**A target effective hole mass among crystals of four elements**

We have 14 crystals of four elements and want the one whose effective hole mass is 2.75 mₑ, give or take 0.08 mₑ. Using SOGGA in VASP 6.6.1, we compute the effective hole mass candidate by candidate. The table lists the band gap of each candidate, as known from earlier calculations.

```
candidate   structure  band gap (eV)
Zn3CdSeS3         R3m            1.5
Al3GaIn2N6       P3m1            0.7
Zn3HgSeS3         R3m            1.0
MgZn2SeS2       I-4m2            2.0
Zr2SiGeO8       I-4m2            4.7
CaCu2GeSe4      I-42m            0.7
Zn3BeSeS3         R3m            2.4
In4SeC2S          I-4            0.5
Mg2AlCuSe4      I-42m            1.4
NaGa2AgSe4        I-4            1.0
ZnHg2PbTe4        R3m            0.3
Al4SeC2S          I-4            1.3
NaGa2AgTe4        I-4            0.8
LaYV2O8           I-4            2.8
```

Earlier results give a guide for crystals of four elements: when the band gap is larger, the effective hole mass is mostly larger as well. First up is NaGa2AgTe4, with an effective hole mass of 0.22 mₑ. Since the result is below the target, we pick Zr2SiGeO8, with a larger band gap of 4.7 eV. Result: 2.71 mₑ. Close enough to 2.75 mₑ. This crystal is the one we were after.